**NiPt3Si2Ge2 (Pm): biaxial strain in the (100) plane required for a given mean nearest-neighbour distance**

For NiPt3Si2Ge2 (Pm), the mean nearest-neighbour distance is to be brought to 2.4341 Å, within 0.0007 Å, by choice of biaxial strain in the (100) plane. Each run is a calculation with PBE in CP2K 2026.2. The calculations are restricted to the settings 0, +1, +2 and +3 %.

The search begins at 0 %, where the value is 2.4297 Å. The last result is too low, and stretching a crystal usually moves its atoms apart. Accordingly, +1 % is tried next. It yields 2.4345 Å. The result lies within the tolerance, and the search stops here, after two runs.